**Which of the crystals of three elements has the wanted minimum direct gap**

Using HSE06@PBE in GPAW, we calculate the minimum direct gap of candidates from a set of 11 crystals of three elements, one at a time, until one lies within 0.100 eV of 1.081 eV. Structure relaxation was done beforehand, using PBE.

Each candidate comes with a known mean atomic mass, listed below.

| candidate | structure | mean atomic mass (u) |
|---|---|---|
| Bi3PO7 | P-1 | 70 |
| AlAsO3 | R3m | 30 |
| Be4Se3S | P-43m | 38 |
| Hf2SN2 | P-3m1 | 83 |
| MgSiO3 | R3c | 20 |
| NaBeAs | half-Heusler | 36 |
| BaHCl | P4/nmm | 58 |
| K6CdCl8 | Fm-3m | 42 |
| Pb3Te2S | P-3m1 | 151 |
| AlH3S3 | P2_12_12_1 | 18 |
| LiInS2 | Pna2_1 | 46 |

Earlier results for crystals of three elements show that those with a higher mean atomic mass mostly have a smaller minimum direct gap. We use this to guide the choice. First we calculate Bi3PO7 and get 3.486 eV. We are above the target. The next crystal, Pb3Te2S, has a higher mean atomic mass (151 u) and gives 1.042 eV. Pb3Te2S, with 1.042 eV, meets the target of 1.081 eV. That took two runs.